This search asks which of 10 crystals that contain sulfur has a formation energy of −0.4090 eV/atom, within 0.0400 eV/atom. We calculate the formation energy with PBEsol in Quantum ESPRESSO 7.5, one candidate at a time. The table below lists the mean atomic mass of each candidate, which is already known.

| candidate | mean atomic mass (u) |
|---|---|
| KBiS2 (R-3m) | 78.05 |
| ZnIn4CdS8 (F-43m) | 63.82 |
| K2Hg3Pb2S8 (C2) | 90.06 |
| Pt2Se3S (Cm) | 109.86 |
| Na8Se3S (Pm-3m) | 37.74 |
| NaMoSO (R3m) | 41.75 |
| Zn4Hg4Te5S3 (P3m1) | 112.38 |
| LiVS2 (C2/m) | 30.50 |
| Ti2S3O (Amm2) | 34.65 |
| Sn2SN2 (Immm) | 59.50 |

The search draws on a trend from earlier results: crystals that contain sulfur with a higher mean atomic mass mostly have a higher formation energy.

1. We start with Na8Se3S, whose formation energy comes out as −1.0427 eV/atom.
2. The result falls short of the target. We pick KBiS2, with a higher mean atomic mass of 78.05 u, and obtain −0.8380 eV/atom.
3. To raise the value, the next candidate is Pt2Se3S, with a higher mean atomic mass of 109.86 u. It gives −0.4099 eV/atom.

With this result inside the tolerance, the search is complete.